# Looking for the right change in volume per atom among point defects in crystals that contain selenium

Which of 12 point defects in crystals that contain selenium has a change in volume per atom of 5.454 %, within 0.300 %? To find out, we calculate the change in volume per atom with rev-vdW-DF2 in VASP 6.6.1, one candidate at a time. From previous calculations, the candidates have these values of distance to the site's neighbours:

| candidate | crystal structure | defect | mean distance to neighbours (Å) |
|---|---|---|---|
| SnSe2 | CdI2 type | P-doped, cell of 27 atoms | 2.6378 |
| HgSe | P3_221 | Ge-doped, cell of 24 atoms | 2.5804 |
| Al2TeSe | P3m1 | I-doped, cell of 32 atoms | 2.8990 |
| GeBi2Te2Se2 | R3m | As-doped, cell of 28 atoms | 3.0264 |
| WMo3Te6Se2 | Pmm2 | Bi-doped, cell of 24 atoms | 3.0789 |
| WMoSe4 | Pmmn | 6.25% Bi | 2.8752 |
| PtSe2 | CdI2 type | Au-doped, cell of 27 atoms | 2.6448 |
| Ge4Se3S | Pm | 12.5% Ga | 2.5409 |
| W4TeSe3S4 | Pm | 12.5% Cr | 2.4091 |
| VSnSe4 | P2/m | 25% Br | 2.8790 |
| Sb2Te2Se | P-1 | Cl-doped, cell of 30 atoms | 3.1343 |
| SnSeS | P3m1 | 25% As | 2.7284 |

The choice is guided by a pattern seen earlier in point defects in crystals that contain selenium. Those whose distance to the site's neighbours is larger mostly have a larger change in volume per atom.

First up is P-doped SnSe2, and its change in volume per atom is -3.006 %. The value lies below the target. A crystal with a larger distance to the site's neighbours should help, so Bi-doped WMo3Te6Se2 (3.0789 Å) is next, giving 5.468 %. This is the crystal we were looking for.